Among 12 point defects in crystals that contain arsenic, one with a change in volume per atom of −3.7 % is sought. The tolerance is 0.2 %. Calculations run one by one with tblite and GFN1-xTB. Earlier calculations give the distance to the site's neighbours of each candidate. The table lists these values.

| candidate | crystal structure | defect | mean distance to neighbours (Å) |
|---|---|---|---|
| Al2Ga2InAs5 | R3m | Si-doped, cell of 30 atoms | 2.356 |
| AlIn2AsP2 | P3m1 | Te-doped, cell of 24 atoms | 2.841 |
| Ga2AsP | R3m | 14.3% Te | 2.738 |
| Al3Ga3SbAs3P2 | P31m | Zn-doped, cell of 36 atoms | 2.545 |
| In4AsP3 | Cm | Sn-doped, cell of 32 atoms | 2.559 |
| Al2GaAs2P | I-4m2 | 25% Se | 2.572 |
| Ga2In2AsP3 | R3m | 16.7% Ge | 2.532 |
| GaAlAs2 | F-43m | 25% Sn | 2.700 |
| AlGa2As3 | I-4m2 | Ge-doped, cell of 30 atoms | 2.609 |
| Al4As3P | Pmm2 | Sb-doped, cell of 32 atoms | 2.581 |
| AlGa7As8 | Pm | N-doped, cell of 32 atoms | 2.172 |
| Ga2InAsP2 | I-4m2 | S-doped, cell of 30 atoms | 2.485 |

The choice of candidate follows a rule for point defects in crystals that contain arsenic. In earlier results, a larger distance to the site's neighbours mostly came with a larger change in volume per atom.

The calculation for Ga2AsP with 14.3% Te comes first. Its change in volume per atom is 3.8 %.

This is above the target. The next candidate should have a smaller distance to the site's neighbours. The choice is N-doped AlGa7As8 (2.172 Å), which gives −3.6 %.

This crystal is the one that was looked for.